Calculations with GPAW 26.7.0 at the PBEsol level are used to find the strain along [001] under uniaxial stress at which SiO2 (rutile) has a mean nearest-neighbour distance of 1.7743 Å ± 0.0010 Å. The data set contains runs at -3, -2, -1 and 0 % and at no other settings.

A first calculation at -3 % gives 1.7486 Å. The current value is too low. Since stretching a crystal usually moves its atoms apart, the next setting is -2 %, which gives 1.7570 Å. A linear estimate based on the last two runs gives +0.1 %. The closest available setting is 0 %. It yields 1.7744 Å. This is within the tolerance, and the search ends.